**Fermi velocity among crystals of space group P3m1**

Which of 13 crystals of space group P3m1 has a Fermi velocity of 3.366 ×10⁵ m/s, within 0.100 ×10⁵ m/s? The Fermi velocity is calculated with r2SCAN in VASP 6.6.1, one candidate at a time. Already known for all candidates is the mean atomic mass, listed here:

```
candidate  mean atomic mass (u)
TiNbC                        51
CoNiCuIr                     93
RuWC2                        77
InAuSn                      144
CaGeCO                       35
TaRuCN                       77
CoPtMo2                     111
TiVC                         37
OsPbAsP                     126
HfWN2                        98
AlCuO2                       31
WMoC2                        76
AlWC2                        59
```

For crystals of space group P3m1, mean atomic mass and Fermi velocity mostly rise together in earlier results. A higher mean atomic mass thus points to a higher Fermi velocity. This rule is limited to crystals of space group P3m1.

The search begins with CaGeCO. The result is 1.719 ×10⁵ m/s. Too low. Next comes AlWC2, whose mean atomic mass is higher at 59 u. Its result is 3.198 ×10⁵ m/s. Below target. We move to a higher mean atomic mass and calculate WMoC2, at 76 u. This gives 3.317 ×10⁵ m/s. This crystal meets the target. No further candidates are needed.